This part of the data set records a search for the biaxial strain in the (001) plane that brings the strain normal to the plane of Mg3TeC (Pm-3m) to 0.85 %, to within 0.20 %, using calculations with PBEsol in VASP. Calculations in this data set can be run only at -2.4, -1.2, +1.2 and +2.4 %, and no intermediate settings are available.

Starting at -2.4 %, the value obtained is 1.66 %.
The result up to here was too high. Given that a crystal that is stretched in a plane usually gets thinner across it, the appropriate next setting was +1.2 %, and it gave -0.73 %.
A straight line through the last two runs reaches the target at about -1.2 %. The nearest available setting is -1.2 %, and the run there gives 0.79 %.
As this lies within the tolerance of the target, the search ended at this point.

All of the runs discussed so far are collected in the following table, in the order in which they were made.

| strain (%) | normal strain (%) |
|---|---|
| -2.4 | 1.66 |
| 1.2 | -0.73 |
| -1.2 | 0.79 |